This brief seeks the pressure that brings the longitudinal speed of sound of TaP (I4_1md) to 5.851 km/s within 0.010 km/s, using PBEsol in VASP 6.6.1. Only the following settings can be calculated: 0, 2, 4 and 8 GPa.

The first run, at 0 GPa, gives 5.798 km/s. The first run used a setting at one end of the available range, and its value was too low. Only settings on one side therefore remain, and the next is 4 GPa, which gives 5.907 km/s. A linear estimate from the last two runs puts the target near 1.9 GPa. The closest setting available, 2 GPa, gives 5.853 km/s. This is within the tolerance, so the search ends.